Finding the share of Sb replaced by As at which GaSb (zinc blende) reaches a target Debye temperature

Which share of Sb replaced by As gives GaSb (zinc blende) a Debye temperature of 275 K, within 4 K? Runs with PBE in VASP are carried out until this is settled. The setup permits calculations at 0, 25, 50, 75 and 100 %, and no other values can be chosen.

A first calculation is made at 75 %. The result is 294 K. This is too high. Since a single run does not show in which direction to proceed, a second run is made at 25 %. It gives 263 K. From the last two runs, a linear estimate gives about 44 %. The next run is made at 50 %, the setting closest to it, with the result 275 K. The result falls within the tolerance, and the search stops after three runs.